The aim is to find, among 11 crystals that contain iron, a crystal whose mean nearest-neighbour distance is 2.6484 Å within 0.0300 Å. We calculate one candidate after another, using r2SCAN+rVV10 in the unnamed code. Each candidate comes with a known mean atomic mass, as listed below.

| candidate | mean atomic mass (u) |
|---|---|
| MnFe7 (Fm-3m) | 55.7 |
| Ga2Fe2O5 (P-3m1) | 36.8 |
| Fe3Pd (Cu3Au type) | 68.5 |
| TaAlFe2 (Heusler) | 79.9 |
| FeIr3 (Cu3Au type) | 158.1 |
| Ga2Fe2Se5 (P-3m1) | 71.8 |
| Fe2CoO4 (spinel) | 33.5 |
| Ga2Fe2Te5 (P-3m1) | 98.8 |
| Ga2Fe2S5 (P-3m1) | 45.7 |
| ZrFe6Ge4 (R-3m) | 65.2 |
| BaFe2As2 (I4/mmm) | 79.8 |

To choose the next candidate, we rely on a trend seen in earlier results for crystals that contain iron: a higher mean atomic mass mostly comes with a larger mean nearest-neighbour distance. Ga2Fe2S5 goes first, with a mean nearest-neighbour distance of 2.3170 Å. Too low, so we move to a higher mean atomic mass and try Ga2Fe2Te5 (98.8 u). Its result is 2.6532 Å. This is the crystal we were looking for, and the search ends here.